For KNbO3 (R3m), which shear strain between [11-20] and [1-100] gives a minimum direct gap of 4.09 eV, within 0.01 eV? We answer this with calculations in VASP, using mBEEF. The choice of settings is limited to 0, +1.5, +3 and +4.5 %, and no further values can be calculated.

Starting at 0 %, we obtain 4.25 eV. With the first setting already at the limit of the range and its result too high, every remaining candidate lies on one side. Next in line is +1.5 %, with a result of 4.19 eV. From the last two runs, a linear estimate places the target near +4.0 %. The run at +4.5 %, the nearest available, yields 4.09 eV. Since this is close enough to 4.09 eV, the search ends at this point.

Taken together, the runs form the table below, arranged in the order in which they were made.

| strain (%) | minimum direct gap (eV) |
|---|---|
| 0 | 4.25 |
| 1.5 | 4.19 |
| 4.5 | 4.09 |